Share of Te replaced by S and the lattice parameter a of Sc2Te2Se (single layer)

Calculations with PBEsol in VASP were used to find at which share of Te replaced by S the lattice parameter a of Sc2Te2Se (single layer) came to 3.8510 Å, within 0.0100 Å. Runs were possible only at 0, 25, 50, 75 and 100 %.

The first run, at 25 %, gave 3.9075 Å. The value was above the target. With only one run the direction was unknown, so a second run followed at 75 %, giving 3.7664 Å. From the last two runs, a linear estimate placed the target near 45 %. The closest setting that could be used was 50 %, where the value was 3.8526 Å. Since this lay within the tolerance, the search was complete.

The runs described above are collected in the table below, in the order in which they were performed.

| share replaced (%) | a (Å) |
|---|---|
| 25 | 3.9075 |
| 75 | 3.7664 |
| 50 | 3.8526 |